Among 14 crystals of space group Pm, the aim was to find one with a shear modulus of 11.21 GPa within 2.00 GPa. The shear modulus was calculated for one candidate at a time with SevenNet-0 in SevenNet.

The table below gives the mean nearest-neighbour distance for each candidate, as obtained in previous calculations.

\begin{tabular}{lr}
\hline
candidate & mean nearest-neighbour distance (Å) \\
\hline
NiPdRu2Si4 & 2.41 \\
Ti2PdRuGe4 & 2.58 \\
InAg7AuSn & 2.91 \\
PdPt2IrSi4 & 2.43 \\
CoNi2PdSi2Ge2 & 2.34 \\
Zn2CdSnO4 & 2.06 \\
La2C2BrN4Cl & 1.88 \\
Cd4Te2SeS & 2.68 \\
Pd3PtGe4 & 2.53 \\
NiPt2IrSi4 & 2.40 \\
CoPdPt2Si4 & 2.38 \\
HfTiNb2O8 & 2.02 \\
ZrHfTiNbSi4 & 2.55 \\
Ge3Sn2Pb3 & 2.76 \\
\hline
\end{tabular}

For crystals of space group Pm, previous results indicated that a larger mean nearest-neighbour distance was mostly accompanied by a lower shear modulus. This trend was used to choose the next candidate.

A first calculation for Ti2PdRuGe4 yielded a shear modulus of 33.06 GPa. The result was too high, so a crystal with a larger mean nearest-neighbour distance was chosen next: InAg7AuSn, with a mean nearest-neighbour distance of 2.91 Å. It gave 10.41 GPa. With this result, the crystal that was looked for had been found.